The aim is a density of 5.076 g/cm³ (tolerance 0.007 g/cm³) for CdSiAs2 (I-42d), to be reached by varying the biaxial strain in the (100) plane. Calculations use PET-MAD-S 1.6 in UPET. Calculations are available only at -1, 0, +1 and +2 %.

We start at 0 % and obtain 5.027 g/cm³.

The value obtained so far is too low. It is known that stretching a crystal usually lowers its density, so the search moves to -1 % and obtains 5.080 g/cm³. The search is complete after two runs, since this value matches the target within the tolerance.